The question here is at which biaxial strain in the (001) plane the volume per atom of SiO2 (C2) reaches 17.193 Å³, within 0.040 Å³. We'll answer it with PBE calculations in VASP. Keep in mind that the choices are -3, -2, -1 and 0 %. We can't do a run at any other setting.

At 0 %, the result is 17.506 Å³. The value so far is too high, and we know that stretching a crystal usually gives it more volume. That points us to -2 %, which gives 17.115 Å³. With the target between the runs at -2 % and 0 %, -1 % is the natural next step. It gives 17.320 Å³. Neither -2 % nor -1 % gets within the tolerance of the target, even though 17.193 Å³ falls between their results and there is no setting in between. Of the two, -2 % comes closest, at 17.115 Å³. Drawing a line between them, we'd expect to reach the target near -1.6 %.